The question is which of 8 crystals that contain selenium reaches a minimum direct gap of 0.248 eV within 0.040 eV. Calculations with PBE+D4 in the unnamed code address one candidate at a time. Candidates, with mean atomic mass as already known:

\begin{tabular}{lrr}
\hline
candidate & structure & mean atomic mass (u) \\
\hline
Cd2TeSe & R3m & 107.85 \\
Ga2TeSe & R3m & 86.50 \\
Sb2Se3 & Pnma & 96.09 \\
KLiSe & P4/nmm & 41.67 \\
Al2TeSe & R3m & 65.13 \\
Na2Se & P6\_3/mmc & 41.65 \\
Zn2TeSe & R3m & 84.33 \\
GaSe & P6\_3mc & 74.35 \\
\hline
\end{tabular}

Earlier results for crystals that contain selenium show that those with a higher mean atomic mass mostly have a smaller minimum direct gap. This guides the choice of candidates.

1. Candidate 1, Na2Se: minimum direct gap 1.144 eV.
2. Above target. Al2TeSe, whose mean atomic mass is higher at 65.13 u, gives 1.257 eV.
3. Against the rule of thumb, Al2TeSe lies further from the target. So mean atomic mass does not decide alone. The search goes on. A candidate with a higher mean atomic mass should bring the value down. The next one is Sb2Se3, whose mean atomic mass is 96.09 u, and it gives 0.834 eV.
4. Too high. Next is Cd2TeSe, with the higher mean atomic mass of 107.85 u, giving 0.232 eV.

With a target of 0.248 eV, this crystal meets the criterion, and no further crystals are needed.